The question is which of 11 crystals of four elements has an effective hole mass of 0.719 mₑ, within 0.050 mₑ. The effective hole mass is calculated for one candidate at a time with WC in SIESTA 5.4.2. The crystal structures had been relaxed with PBE before these calculations.

Earlier calculations provide the band gap for all candidates, listed here.

\begin{tabular}{lrr}
\hline
candidate & structure & band gap (eV) \\
\hline
Ba2SrHf3O9 & P-3m1 & 3.46 \\
AlGaInP3 & Cm & 1.48 \\
Li2Nb2PbO7 & I4/mmm & 1.45 \\
Lu2TaNbO8 & P2 & 3.47 \\
Mg3TeSeS & P3m1 & 1.40 \\
Al2In3As2P3 & R3m & 0.53 \\
CrAlCdS4 & Imma & 1.02 \\
Bi4PClO4 & C2/m & 0.34 \\
Al3B3AsP5 & Pmm2 & 0.56 \\
Si2GeSnO8 & Amm2 & 1.56 \\
ScGaIn2N4 & P3m1 & 0.83 \\
\hline
\end{tabular}

For crystals of four elements, earlier results suggest that a larger band gap mostly goes with a larger effective hole mass, and the choice of candidates follows this.

1. I start with Mg3TeSeS, which gives 0.460 mₑ.
2. Since the value is too low, a larger band gap is needed. Si2GeSnO8 has 1.56 eV and gives 1.466 mₑ.
3. Too high, so I pick Li2Nb2PbO7, whose band gap is smaller at 1.45 eV. Its result is 1.116 mₑ.

Summary after three runs: the search found no crystal. With 0.719 mₑ as the target, the search rule and the results in hand place the wanted band gap between 1.40 eV and 1.45 eV, and no remaining candidate has a value there. The closest result was 0.460 mₑ, for Mg3TeSeS.